We want the volume per atom of Sc2CS (P3m1) at 19.83 Å³, within 0.02 Å³, and need the biaxial strain in the (0001) plane that gets us there. Method: PBE, program: VASP. The available settings are limited to -2.25, -1.5, -0.75 and 0 %, and the answer must be sought among these.

We started at 0 % and got 20.12 Å³. The value so far is too high. Since stretching a crystal usually gives it more volume, the next run uses −0.75 %, which gives 19.98 Å³. Going by a linear estimate, about −1.55 %. The nearest setting is −1.5 %, giving 19.82 Å³. Close enough to 19.83 Å³, so we're done.